The question addressed here is at which biaxial strain in the (001) plane the volume per atom of HfSi5N8 (I-4) comes to 10.631 Å³, allowing a deviation of 0.010 Å³. Calculations with r2SCAN, run in VASP 6.6.1, are used to answer it. Because runs are possible only at 0, +1, +2 and +3 %, any setting outside this list lies beyond what the data set can address.

The search begins at +1 %, where the result is 10.502 Å³. The result up to here was too low. Given that stretching a crystal usually gives it more volume, the appropriate next setting was +2 %, and it gave 10.567 Å³. According to a linear estimate based on the last two runs, the target is reached at about +3.0 %. The nearest available setting is +3 %, where the result is 10.633 Å³. With this the search was complete, since the result is within the tolerance.